Finding the biaxial strain in the (010) plane that gives SeS2 (C2) its target density

This memo tracks a search: for SeS2 (C2), what biaxial strain in the (010) plane brings the density to 3.378 g/cm³ within 0.005 g/cm³? Each run uses PBE+D3(BJ) in CP2K. For this study, runs are limited to -2, -1, 0, +1 and +2 %, with nothing in between.

Starting point: +2 %, which gives 3.353 g/cm³.

So far the result is too low. We know that stretching a crystal usually lowers its density, so that points to +1 % as the next setting. It gives 3.381 g/cm³.

Close enough to the target of 3.378 g/cm³, so we are done after two runs.